Using LDA in GPAW, the density of states near the Fermi level is calculated for one candidate after another, in order to find which of 15 crystals that contain cobalt reaches 0.204 states/eV per atom within 0.040 states/eV per atom. The geometries used here come from a relaxation carried out beforehand with PBEsol.

The candidates are listed below together with their known mean atomic mass.

```json
[
  {"candidate": "TiCoGe", "structure": "P-62m", "mean atomic mass (u)": 60},
  {"candidate": "CoNiSiGe", "structure": "Pmc2_1", "mean atomic mass (u)": 55},
  {"candidate": "FeCo2Pd", "structure": "P2_1/m", "mean atomic mass (u)": 70},
  {"candidate": "CoNi2Si6", "structure": "P-3m1", "mean atomic mass (u)": 38},
  {"candidate": "MnCo2Pt5", "structure": "Cmmm", "mean atomic mass (u)": 144},
  {"candidate": "Co3Pt2Re3", "structure": "Amm2", "mean atomic mass (u)": 141},
  {"candidate": "FeCo2Pt", "structure": "Pmm2", "mean atomic mass (u)": 92},
  {"candidate": "Ti3Co3SiGe2", "structure": "P-6", "mean atomic mass (u)": 55},
  {"candidate": "NbCoSi", "structure": "P-62m", "mean atomic mass (u)": 60},
  {"candidate": "FeCoNi2B2", "structure": "Fmm2", "mean atomic mass (u)": 42},
  {"candidate": "HfCoSb", "structure": "half-Heusler", "mean atomic mass (u)": 120},
  {"candidate": "CoRuSi2", "structure": "P2_1", "mean atomic mass (u)": 54},
  {"candidate": "CoNiSi4", "structure": "R-3m", "mean atomic mass (u)": 38},
  {"candidate": "FeCoPdPt", "structure": "Pmmm", "mean atomic mass (u)": 104},
  {"candidate": "Co3Ir", "structure": "P-6m2", "mean atomic mass (u)": 92}
]
```

Earlier results for crystals that contain cobalt show that those with a higher mean atomic mass mostly have a higher density of states near the Fermi level. This guides the choice of candidates.

1. The first candidate is FeCoNi2B2, whose density of states near the Fermi level comes out as 1.064 states/eV per atom.
2. The value is too high. Taking CoNi2Si6 next, whose mean atomic mass is 38 u and thus lower, gives 0.177 states/eV per atom.

As this agrees with the target value of 0.204 states/eV per atom within the tolerance, this crystal is the one sought.